## Searching among crystals of space group P3m1 for a chosen elastic constant C33

This study searches among 11 crystals of space group P3m1 for one with an elastic constant C33 of 128.4 GPa, to within 10.0 GPa, calculating candidates one by one with GFN1-xTB in tblite 0.8.0. Earlier calculations provide the mean nearest-neighbour distance for every candidate. These values are collected in the following table.

<table>
<tr><th>candidate</th><th>mean nearest-neighbour distance (Å)</th></tr>
<tr><td>Al2GaAs3</td><td>2.429</td></tr>
<tr><td>Ge2Sn</td><td>2.548</td></tr>
<tr><td>W2Mo2SeS7</td><td>2.442</td></tr>
<tr><td>Al6SbP5</td><td>2.400</td></tr>
<tr><td>AlGa2As3</td><td>2.456</td></tr>
<tr><td>TiSi4C5</td><td>1.923</td></tr>
<tr><td>Si6Ge9Sn</td><td>2.471</td></tr>
<tr><td>SiC2</td><td>1.714</td></tr>
<tr><td>ZrWSe3S</td><td>2.561</td></tr>
<tr><td>ZrW3Se5S3</td><td>2.501</td></tr>
<tr><td>Ga2InBAs4</td><td>2.328</td></tr>
</table>

The search is guided by a trend seen in earlier results for crystals of space group P3m1, where a larger mean nearest-neighbour distance mostly comes with a lower elastic constant C33. The first candidate is SiC2, and its elastic constant C33 comes out as 621.2 GPa. As the result exceeds the target, we turn to a crystal with a larger mean nearest-neighbour distance, namely ZrW3Se5S3 (2.501 Å), which yields 78.3 GPa. A straight line through the last two results puts the target at a mean nearest-neighbour distance of about 2.428 Å. Of the candidates left, Al2GaAs3 (2.429 Å) comes nearest, and it gave 113.5 GPa. A straight line through the last two results puts the target at a mean nearest-neighbour distance of about 2.399 Å. Of the crystals left, Al6SbP5 comes nearest (2.400 Å), and it gives 142.9 GPa. No untried candidate has a mean nearest-neighbour distance between 2.400 Å and 2.429 Å, which is the range that the results and the search rule point to. The nearest value found was 142.9 GPa, for Al6SbP5. For this reason the search is closed without a match.